### Which of the crystals of 5 elements has the wanted band gap

Here I look among 11 crystals of 5 elements for one with a band gap of 1.6 eV within 0.1 eV, calculating each candidate in turn with PBEsol in Quantum ESPRESSO. Earlier calculations give the formation energy of each candidate, as listed below.

```
candidate             formation energy (eV/atom)
La2Y2ScAl3O12 (P-4)                        −3.42
Zn4Hg2Te4SeS (C2)                          −0.34
LaTiAlPbO6 (P4/nmm)                        −2.88
BaSrZrTiO6 (Pmm2)                          −3.31
LaScAlBiO6 (Pm)                            −2.73
Ca2Hf4ZnSnO12 (Immm)                       −3.04
Cd5PbTeSe3S2 (Cm)                          −0.47
Cs4Ca4SbAs2P (I4mm)                        −0.86
Cs3Zr3Cu2AuN6 (C222)                       −0.55
Na3LiScNbN4 (Pm)                           −0.73
AlGa2InAs2N2 (Pmm2)                        −0.18
```

Among crystals of 5 elements, a higher formation energy has mostly gone with a smaller band gap in earlier results, and this guides my choice.

I begin with AlGa2InAs2N2 and get a band gap of 0.0 eV.

The result is below the target. Next I try LaScAlBiO6, whose formation energy is lower (−2.73 eV/atom), and obtain 1.9 eV.

The value is too high, so the next candidate is Cs4Ca4SbAs2P, with a higher formation energy of −0.86 eV/atom. It yields 1.6 eV.

That matches the target of 1.6 eV within the tolerance, so I stop here.